Among 12 crystals with the rock-salt structure, we search for one with a Young's modulus of 248.4 GPa, within 20.0 GPa. Candidates are calculated one at a time with PBE in GPAW 26.7.0. Earlier calculations give the volume per atom of each candidate, listed below.

```
candidate  volume per atom (Å³)
HfAs                      19.98
CaS                       23.37
LiCl                      16.99
AlN                        8.48
SrTe                      37.94
AlAs                      18.71
InN                       12.95
ZrN                       12.04
CdTe                      28.48
TaC                       11.22
TiAs                      17.47
RbH                       27.60
```

In crystals with the rock-salt structure, earlier results link a larger volume per atom mostly to a lower Young's modulus. This trend guides which candidate comes next. We start with AlAs, which gives 88.9 GPa. This is too low, so a crystal with a smaller volume per atom is next: ZrN, at 12.04 Å³. It gives 378.9 GPa. A straight line through the last two points meets the target at a volume per atom of about 15.04 Å³, so LiCl (16.99 Å³) is next. It gives 52.4 GPa. A straight line through the last two results puts the target at a volume per atom of about 14.02 Å³. Of those left, InN comes nearest (12.95 Å³) and gives 240.1 GPa. The result meets the target of 248.4 GPa within tolerance, and the search ends with this crystal after four runs.